Which of 13 crystals of space group P-4m2 that contain arsenic has an elastic constant C11 of 124 GPa, within 2 GPa? To answer this, we calculated the elastic constant C11 of the candidates one at a time, with PBE in VASP. Earlier calculations have already given the formation energy for every candidate, and these values are collected in the following table.

```
candidate,formation energy (eV/atom)
CdPbAs2,0.0193
GaInAs2,-0.2745
GaAlAs2,-0.4138
AlGaIn2As4,-0.3093
Ga2AsP,-0.3765
Al4Sb3As,-0.2225
In2AsP,-0.2294
Al2BiAs,-0.1527
Al3Sb2As,-0.2442
In2AsN,0.1272
Al2AsP,-0.5520
Al4AsP3,-0.5885
AlInAs2,-0.3494
```

Among crystals of space group P-4m2 that contain arsenic, a higher formation energy has generally gone together with a lower elastic constant C11 in earlier results, so the search was steered accordingly.

For Al2AsP, the first candidate, the elastic constant C11 turned out to be 141 GPa. With the value above the target, we moved to GaAlAs2, whose formation energy of -0.4138 eV/atom is higher, and found 125 GPa. That matches the target of 124 GPa, and the search was complete.